**Target elastic constant C12: a search through crystals that contain tellurium**

Aim of this series: pick out, from 13 crystals that contain tellurium, a crystal with an elastic constant C12 of 140 GPa within 5 GPa, calculating one candidate at a time with MACE-MPA-0 in MACE. Known from previous calculations, the mean nearest-neighbour distance of the candidates was as follows.

```
candidate      structure  mean nearest-neighbour distance (Å)
PdPt3Te8             R-3                                 2.76
Ge2TeSe              R3m                                 2.77
Ge2TeSe           P4/mmm                                 2.92
TiFeTe      half-Heusler                                 2.52
MgSnPb4Te6         P-3m1                                 3.20
WTeO6               P4mm                                 1.92
Al2CuAgTe4         I-42m                                 2.64
PdPtTe2            P-3m1                                 2.83
Cd5TeSe2S2         I-4m2                                 2.66
SrZrTeO2          P4/mmm                                 2.49
CoPb2TeSe2          P3m1                                 2.78
La2Ti2TeO5        P4/mmm                                 2.24
ZnCd2Te3            P3m1                                 2.79
```

Guide for the choice: in earlier results for crystals that contain tellurium, those with a larger mean nearest-neighbour distance mostly had a lower elastic constant C12.

1. The first crystal calculated was PdPtTe2, with a result of 100 GPa.
2. Below target, so the search went to Al2CuAgTe4, whose mean nearest-neighbour distance of 2.64 Å is smaller. Result: 37 GPa.
3. Al2CuAgTe4 went the wrong way, against the rule of thumb. The mean nearest-neighbour distance evidently did not decide the result alone. Continued. Result too low. Moved to a smaller mean nearest-neighbour distance with WTeO6 (1.92 Å): 197 GPa.
4. Linear estimate from the last two results: target at a mean nearest-neighbour distance of about 2.18 Å. Closest remaining candidate was La2Ti2TeO5 (2.24 Å). Result: 137 GPa.

The value fell within the tolerance, so the search ended with this crystal.